Screening of crystals of four elements for a wanted band gap

Among 15 crystals of four elements, one with a band gap of 1.96 eV, within 0.20 eV, is sought. The band gap is calculated for one candidate after another with G0W0@r2SCAN in VASP 6.6.1. Structures relaxed previously with r2SCAN were used for these calculations.

Known values of the mean atomic mass are given for all candidates in the following table.

```
candidate,structure,mean atomic mass (u)
SrGaBO4,Pnma,33
Cu2HgSiSe4,I-42m,84
AlGaIn2N4,R3m,48
Al3Ga2As4P,Imm2,55
AlGa4In3N8,Pm,48
K2TaNbO6,R3m,45
MgAlGaO4,Imma,26
Sc2GaInN4,C2/m,41
Cu2ZnSnS4,I-42m,55
Ba3HfSnO7,I4mm,68
HfSi2GeO8,Pm,36
MgZnW2N4,Imm2,64
AlGaIn2As4,R3m,78
Al5SbAsP3,R3m,42
Zn2AlAgS4,I-42m,49
```

The choice is guided by earlier results for crystals of four elements, in which those with a higher mean atomic mass mostly have a smaller band gap. As the first candidate, Sc2GaInN4 is calculated, and its band gap comes out as 2.92 eV. As the value is too high, Zn2AlAgS4 is calculated next, its mean atomic mass being higher at 49 u. The result is 3.27 eV. The result for Zn2AlAgS4 moved away from the target, against the rule of thumb, so the mean atomic mass is not all that counts. The search is continued. Since the target has been exceeded, MgZnW2N4 is chosen for its higher mean atomic mass of 64 u, and it gives 1.05 eV. The result falls short of the target, and a candidate with a lower mean atomic mass is therefore chosen, namely Al3Ga2As4P (55 u). It yields 2.09 eV. The target is met by this crystal, so no further candidates are examined.